### The formation energy of crystals of space group I-42m: a search for a given value

Which of 12 crystals of space group I-42m has a formation energy of -1.9719 eV/atom, within 0.1000 eV/atom, is examined here with r2SCAN in VASP 6.6.1, the formation energy being calculated for one candidate at a time. Values of the mean nearest-neighbour distance are available from earlier calculations for all candidates and are collected in the table below.

```
candidate,mean nearest-neighbour distance (Å)
LaLuAl2O6,1.991
BeAg2SnSe4,2.401
RbV2SbO6,2.058
ZnIn2Te4,2.712
LaLuGa2O6,2.044
Ti2InAgO6,2.037
Mg2InAgSe4,2.588
Cu2HgSnSe4,2.474
SrAl2SnO6,1.981
Cu3SbSe4,2.426
CdCu2GeTe4,2.614
TaW14Mo,2.596
```

Earlier results for crystals of space group I-42m show that those with a larger mean nearest-neighbour distance mostly have a higher formation energy. This trend was used to guide the choice of candidates.

A value of -0.2402 eV/atom is found for the first candidate, Cu3SbSe4. The value is too high, and LaLuGa2O6, having a smaller mean nearest-neighbour distance of 2.044 Å, is therefore examined. It gives -2.9249 eV/atom. This result is too low, so a crystal with a larger mean nearest-neighbour distance is taken next: BeAg2SnSe4, with a mean nearest-neighbour distance of 2.401 Å. It gives -0.4143 eV/atom. To lower the result, a crystal with a smaller mean nearest-neighbour distance is selected: RbV2SbO6 (2.058 Å). Its calculation yields -2.0366 eV/atom. This crystal is therefore the one that was sought, and the search was concluded after four runs.